Selecting from crystals that contain potassium by band gap

We search 13 crystals that contain potassium for one with a band gap of 1.2 eV to within 0.1 eV. Candidates are calculated one after another using revPBE in GPAW. The calculations start from structures that had been relaxed with PBE. As a guide, the known values of the mean atomic mass are listed below for each candidate.

| candidate | mean atomic mass (u) |
|---|---|
| KLiTaNbO6 (R3) | 42 |
| K2TaNbO6 (P4mm) | 45 |
| K2SnI6 (P4/mnc) | 106 |
| K2TaNbS6 (Fm-3m) | 54 |
| KScHf2O6 (Amm2) | 54 |
| K8Ag2Au2BiSb3 (Cm) | 94 |
| K2NbSbO6 (Fm-3m) | 39 |
| K4AgAuSb2 (C2/m) | 88 |
| KSrTiBiO6 (F-43m) | 48 |
| K2NaGaP2 (Ibam) | 39 |
| K2SnBr6 (P4/mnc) | 75 |
| KYPt2Bi2 (Pmm2) | 156 |
| KSrHfBiO6 (F-43m) | 61 |

In crystals that contain potassium, as earlier results show, those with a higher mean atomic mass mostly have a smaller band gap. The search is directed accordingly.

We start with K2SnI6, which gives 0.7 eV. With the result below the target, we continue with K4AgAuSb2, whose mean atomic mass is lower at 88 u. It gives 1.2 eV. The search thus ends with this crystal, which meets the target within the tolerance.